To find the share of Ti replaced by Zr at which the Young's modulus of TiB2 (P6/mmm) comes to 570.5 GPa (within 3.0 GPa), I ran PBEsol calculations in VASP. Runs were only possible at 0, 33.3, 66.7 and 100 %, so the answer is limited to those points.

A first run at 0 % yields 604.4 GPa.

With the first run at the end of the range already too high, the search could only move one way. Running 66.7 % gave 553.7 GPa.

Drawing a straight line through the last two points puts the target near 45 %. At 33.3 %, the closest setting available, the result is 570.7 GPa.

That matches 570.5 GPa within tolerance, so the search is done.